One candidate at a time, SevenNet-0 runs in SevenNet 0.13.0 look for a crystal among 11 crystals with the wurtzite structure with an elastic constant C13 of 110.1 GPa, within 2.0 GPa.

The table lists the volume per atom of each candidate, as known from earlier calculations.

| candidate | volume per atom (Å³) |
|---|---|
| BeSe | 17.5 |
| CdSe | 30.0 |
| CdS | 26.3 |
| SiGe | 22.1 |
| MgSe | 27.0 |
| MgO | 12.2 |
| AlN | 10.6 |
| ZnS | 20.3 |
| InN | 16.1 |
| InSb | 36.6 |
| MgS | 23.1 |

Earlier results for crystals with the wurtzite structure show that a larger volume per atom mostly goes with a lower elastic constant C13, which guides the choice.

The first candidate, BeSe, gives 35.9 GPa. Since the result falls short of the target, the next candidate is chosen with a smaller volume per atom. This is MgO, with a volume per atom of 12.2 Å³, and its calculation yields 82.0 GPa. The result is too low. Next comes AlN, whose volume per atom is smaller (10.6 Å³). It gives 110.5 GPa. That matches the target of 110.1 GPa, so this is the crystal sought, found after three runs.